## Finding the biaxial strain in the (001) plane that gives PaYO4 (I4_1/amd) the density we want

The question here is simple: which biaxial strain in the (001) plane gives PaYO4 (I4_1/amd) a density of 8.24 g/cm³, to within 0.03 g/cm³? We answer it step by step with PBEsol calculations in the unnamed code. Only the following settings are available for the runs: 0, +1.5, +3 and +4.5 %.

At 0 %, the first run comes out at 8.43 g/cm³. So far the value is too high. Since stretching a crystal usually lowers its density, the next setting to try is +3 %, which gives 8.06 g/cm³. The last two runs define a straight line, which crosses the target near +1.5 %. The closest setting on offer is +1.5 %. It gives 8.24 g/cm³. This is within the tolerance, so the search ends here.